Among 12 films that contain aluminium, I searched for one with a minimum direct gap of 1.87 eV, within 0.06 eV. The calculations used PBE in VASP 6.6.1, one candidate per run. I looked up the mean nearest-neighbour distance for each candidate in earlier calculations. The table below lists them.

| candidate | crystal structure | film | mean nearest-neighbour distance (Å) |
|---|---|---|---|
| Al3GaSb2P2(11-20) | R3m | 10.4 Å | 2.4789 |
| Al4GaP5(11-20) | R3m | 5.8 Å | 2.3540 |
| AlInO3(11-20) | R3c | 5.2 Å | 1.9283 |
| Al3In2As3P2(11-20) | R3m | 8.2 Å | 2.4490 |
| AlGa4P5(010) | Imm2 | 9.7 Å | 2.3630 |
| Y2Al2SeO5(11-20) | – | 11 Å, Se at the surface | 2.0069 |
| AlIn2As3(010) | Cc | 12.8 Å | 2.5356 |
| AlIn5N6(10-10) | P31m | 10.5 Å | 2.0412 |
| Al5GaN6(10-10) | P31m | 4.7 Å | 1.8366 |
| Ga3AlN4(010) | Cm | 6.4 Å | 1.8706 |
| Al3Ga2InSb6(100) | C2 | 6.7 Å | 2.7033 |
| Al3Ga2Sb5(010) | Cm | 4.4 Å | 2.6435 |

The choice was guided by earlier results for films that contain aluminium. In those, a larger mean nearest-neighbour distance mostly came with a smaller minimum direct gap.

Al3GaSb2P2(11-20) came first. Its minimum direct gap is 1.00 eV.

Too low, so I picked AlIn5N6(10-10), whose mean nearest-neighbour distance is smaller at 2.0412 Å. Its result is 0.56 eV.

With AlIn5N6(10-10), the rule of thumb failed. Other factors besides mean nearest-neighbour distance matter here. As the last value lies below the target, Al5GaN6(10-10), with a smaller mean nearest-neighbour distance of 1.8366 Å, follows. It yields 1.90 eV.

This is the one. The search among the crystals stops here.